Search among crystals of two elements for a given volume per atom

Which of 15 crystals of two elements has a volume per atom of 20.5 Å³, within 0.7 Å³? This was determined by calculating the volume per atom of one candidate at a time in the chgnet package with CHGNet 0.3.0. The mean atomic mass is already known for every candidate and is listed below.

```json
[
  {"candidate": "CrB2", "structure": "P6/mmm", "mean atomic mass (u)": 24.54},
  {"candidate": "AsTe", "structure": "rock salt", "mean atomic mass (u)": 101.26},
  {"candidate": "BaAu5", "structure": "P6/mmm", "mean atomic mass (u)": 187.03},
  {"candidate": "NbSi2", "structure": "Fddd", "mean atomic mass (u)": 49.69},
  {"candidate": "AlAs", "structure": "rock salt", "mean atomic mass (u)": 50.95},
  {"candidate": "NbMo", "structure": "Cmmm", "mean atomic mass (u)": 94.43},
  {"candidate": "CaAu5", "structure": "F-43m", "mean atomic mass (u)": 170.82},
  {"candidate": "PrHg2", "structure": "P6/mmm", "mean atomic mass (u)": 180.70},
  {"candidate": "SiO2", "structure": "P3_121", "mean atomic mass (u)": 20.03},
  {"candidate": "CrF2", "structure": "P2_1/c", "mean atomic mass (u)": 30.00},
  {"candidate": "TiCo3", "structure": "Cu3Au type", "mean atomic mass (u)": 56.17},
  {"candidate": "TaH2", "structure": "fluorite", "mean atomic mass (u)": 60.99},
  {"candidate": "SiO2", "structure": "I-4", "mean atomic mass (u)": 20.03},
  {"candidate": "GePb", "structure": "zinc blende", "mean atomic mass (u)": 139.91},
  {"candidate": "Fe5Co3", "structure": "Im-3m", "mean atomic mass (u)": 57.00}
]
```

Among crystals of two elements, mean atomic mass and volume per atom mostly rise together according to earlier results. This trend was used to pick the next candidate. For SiO2 (P3_121), taken as the first candidate, 13.8 Å³ is obtained. To bring the result up, TaH2 was tried, having a higher mean atomic mass of 60.99 u. It gives 7.8 Å³. With TaH2, the value moved away from the target, which the rule of thumb did not predict. Mean atomic mass therefore does not account for everything, and more candidates are tried. As the result is below the target, CaAu5 was chosen next for its higher mean atomic mass (170.82 u). This gives 20.4 Å³. This crystal is thus the one that was sought, found after three runs.